**Matching a required minimum direct gap within a set of crystals of three elements**

Calculations with HSE06 in VASP were run one candidate at a time to find which of 12 crystals of three elements gives a minimum direct gap of 1.576 eV within 0.200 eV. Before these calculations, all structures were relaxed with PBEsol. The table below gives the known mean atomic mass for every candidate.

| candidate | mean atomic mass (u) |
|---|---|
| Ti2N2O (Cmc2_1) | 27.95 |
| RbAsF6 (R-3) | 34.30 |
| TiGeO4 (P6_3) | 30.75 |
| Ga3AsP2 (P3m1) | 57.67 |
| Si5PbN8 (F-43m) | 32.83 |
| AlGaO3 (R3m) | 28.94 |
| Pb2SeS (P4/nmm) | 131.36 |
| Al5In2Sb7 (I-4m2) | 86.92 |
| NaInTe2 (I4/mcm) | 98.25 |
| ZrSiO4 (I4_1/a) | 30.55 |
| NaCdSb (Pnma) | 85.72 |
| MgTiO3 (cubic perovskite) | 24.03 |

The choice was guided by earlier results for crystals of three elements, among which a higher mean atomic mass mostly went with a smaller minimum direct gap.

A first calculation for Ga3AsP2 returned 2.170 eV.

With the result too high, the search moved to a higher mean atomic mass: Al5In2Sb7 (86.92 u), which gave 1.662 eV.

The requirement was met, and no further crystals were examined.